# A target minimum direct gap among crystals that contain carbon

We look for a crystal among 9 crystals that contain carbon whose minimum direct gap is 4.5 eV, to within 0.1 eV. Each candidate is calculated in turn, using PBE in Quantum ESPRESSO 7.5.

The table below gives the volume per atom of each candidate, taken from earlier calculations.

```
candidate,volume per atom (Å³)
CO2 (I-4m2),8.21
SnCN2 (R-3m),16.71
ZnCO3 (R-3c),9.80
ZrSiC2 (R3m),13.44
HfC (zinc blende),16.02
Mg4CBr4 (I4/mmm),20.25
SrC2 (I4/mmm),19.25
LiAgCO3 (Pm),12.54
Cs2PtC2 (P-3m1),29.86
```

Earlier results for crystals that contain carbon show that those with a larger volume per atom mostly have a smaller minimum direct gap. This trend guides the choice of candidates.

1. The first candidate is Mg4CBr4. Its minimum direct gap comes out as 0.9 eV.
2. The result falls short of the target. So we choose ZnCO3, whose volume per atom is smaller at 9.80 Å³. Its result is 4.5 eV.

This matches the target of 4.5 eV within the tolerance. It is the crystal that was sought.